At what number of layers does the band gap of PbSe (Cmcm) come to 2.5 eV, within 0.1 eV? I answered this with PBE0@PBE calculations in GPAW 26.7.0. The crystal structures had already been relaxed with rev-vdW-DF2 before these calculations were done. Because the available runs cover just 1, 2, 3 and 4 layers, the question can only be answered to the resolution of these settings.

At 4 layers, the first calculation gives 2.0 eV.

The first run used the setting at one end of the available range, and the value it gave was too low. This meant that only the settings on one side of it were left to try, so the next run used 3 layers, which gave 2.1 eV.

The last step went the right way but not far enough, so the next run was further on, at 2 layers. It gives 2.2 eV.

The change was in the right direction but too small, so a run was made further along at 1 layer, giving 2.6 eV.

This is close enough to 2.5 eV to meet the tolerance, and so the search ended.